Finding a wanted volume per atom within crystals of three elements

Among 11 crystals of three elements, one with a volume per atom of 31.474 Å³, within 0.800 Å³, was sought. Candidates were calculated one after another with PBE in VASP. The candidates and their known mean atomic masses are listed below.

```
candidate	structure	mean atomic mass (u)
In2NiSn	P3m1	101.76
Zr3SiO8	Pmm2	35.81
Dy2Tl8Co	P4/mmm	183.54
Co4W4Si7	I4/mmm	77.85
V6Al16Rh7	I4/mmm	50.27
Ti6Ni16Si7	Fm-3m	49.06
Ho2Mn3Si	Cmcm	87.13
KBa6Sc	P-6m2	113.50
SmFe6S8	R-3	49.46
ZrNbC2	R-3m	52.04
TbGaCo4	P6/mmm	77.40
```

The choice of candidates followed a trend seen in earlier results for crystals of three elements: where the mean atomic mass was higher, the volume per atom was mostly larger as well. The first calculation, for Zr3SiO8, returned 11.283 Å³. Below target, so the search moved to a higher mean atomic mass: In2NiSn (101.76 u) gave 22.864 Å³. The result lay below the target. The next candidate, KBa6Sc, had a higher mean atomic mass (113.50 u) and gave 56.362 Å³. The search ended without a match. Based on the results so far and the rule that guided the search, the wanted crystal was expected to have a mean atomic mass between 101.76 u and 113.50 u, but no untried candidate fell in that range. The closest result was that of In2NiSn, at 22.864 Å³.